For Mg2ZnO3 (Pmmm), we seek the pressure at which the band gap equals 2.553 eV within 0.009 eV, using vdW-DF-C09 calculations in SIESTA 5.4.2. For reference, the available settings are 0, 1.5, 3, 4.5 and 6 GPa, and no others.

We begin at 0 GPa, which gives 2.416 eV. Since the first run already used the outermost setting and fell short, only one side of the range is left to try. With 1.5 GPa, the value comes out at 2.467 eV.

A linear estimate based on the two most recent runs points to about 4.0 GPa. Running at the nearest setting, 4.5 GPa, gives 2.558 eV. The value is now close enough to 2.553 eV, and the search ends after three runs.